Goal: find which of 13 crystals of space group P2_1/c has a volume per atom of 10.50 Å³, within 0.80 Å³. Candidates are calculated one at a time with PBE in VASP 6.6.1.

For guidance, the table gives the mean atomic mass of every candidate, already known.

```
candidate   mean atomic mass (u)
La2MnPdSi2                  82.6
Na2CuC2O6                   20.9
FeBiP                       98.6
Ba2CoP3                     71.1
TiGeO4                      30.7
La2AlFe3Si                  71.5
ZrTiO4                      33.8
CuF2                        33.8
CaMgTe4                     95.8
CdSb4                      119.9
Ba3VP3                      79.4
CsV2AuPt                   125.4
LiLa2RuO6                   48.2
```

Earlier results show that for crystals of space group P2_1/c the mean atomic mass and the volume per atom mostly rise together: a higher mean atomic mass, a larger volume per atom. The choice follows this rule.

The first candidate is La2AlFe3Si, with a volume per atom of 20.26 Å³.

The result is above the target, so the next candidate has a lower mean atomic mass. TiGeO4, at 30.7 u, gives 10.23 Å³.

With the target, 10.50 Å³, met, this is the crystal sought. The search ends after two runs.